At what pressure does the mean nearest-neighbour distance of Sn2AsI (R-3m) reach 2.91 Å, within 0.01 Å? Calculations with LDA in GPAW 26.7.0 answer this. Runs are possible only at 0, 1.5, 3 and 6 GPa.

Start at 0 GPa. This gives 2.97 Å. The result is too high, and pressure usually brings the atoms closer together. So 1.5 GPa is the next setting. It yields 2.94 Å.

Assuming a straight line through the last two runs, the target falls at about 3.0 GPa. The nearest setting, 3 GPa, gives 2.92 Å. With 2.92 Å, the run at 3 GPa meets the target of 2.91 Å. In total, three runs were needed.